Looking through films with (100) faces for a set minimum direct gap

Among 10 films with (100) faces, we look for a minimum direct gap of 1.2 eV, within 0.1 eV. Calculations with PBEsol in VASP handle one candidate at a time.

The mean nearest-neighbour distance of every candidate is known from previous calculations. Here they are.

| candidate | crystal structure | film | mean nearest-neighbour distance (Å) |
|---|---|---|---|
| ZrO2(100) | P4_2/nmc | 9.0 Å | 2.06 |
| Al4InAs2P3(100) | Imm2 | 4.0 Å | 2.34 |
| Sr4MgZnN4(100) | Cmmm | 10.8 Å | 2.15 |
| Ga5As2P3(100) | C2 | 17.5 Å | 2.40 |
| RbO(100) | Immm | 4.2 Å | 2.07 |
| Ti4SO7(100) | – | 12 Å, S at the surface | 1.87 |
| GaInSb2(100) | Pmn2_1 | 6.7 Å | 2.69 |
| HfGeO4(100) | I-4m2 | 3.8 Å | 1.86 |
| Sr2MgWO6(100) | I4/m | 5.6 Å | 1.95 |
| In3As2P(100) | I-4m2 | 6.4 Å | 2.59 |

Past calculations on films with (100) faces point to a trend. A larger mean nearest-neighbour distance mostly comes with a smaller minimum direct gap. This guides the choice of candidates.

First up is Sr2MgWO6(100), with a result of 2.7 eV. That is too high, so the next candidate should have a larger mean nearest-neighbour distance. The choice is Al4InAs2P3(100), whose mean nearest-neighbour distance is 2.34 Å. It gives 1.8 eV. Following a straight line through the last two points leads to a mean nearest-neighbour distance of about 2.60 Å. Among the remaining crystals, In3As2P(100) is closest, at 2.59 Å. It yields 0.9 eV. The result falls short. We turn to a crystal with a smaller mean nearest-neighbour distance: Ga5As2P3(100), at 2.40 Å. Its result is 1.2 eV. The result falls within the tolerance. This is the crystal the search set out to find.